Finding the shear strain between [110] and [001] that gives Si9Pb (I-4) the mean nearest-neighbour distance we want

The question here is at which shear strain between [110] and [001] the mean nearest-neighbour distance of Si9Pb (I-4) reaches 2.375 Å, within 0.001 Å. We'll answer it with PET-OMAD-S calculations in UPET. We can only run it at 0, +1.8, +3.6 and +5.4 %, so those are the settings to pick from.

We start at 0 % and get 2.379 Å.

Here the first run already used the outermost setting and landed too high. With only one side left to try, we take +1.8 %, and the result is 2.376 Å.

That lands inside the tolerance around the target of 2.375 Å, so we stop.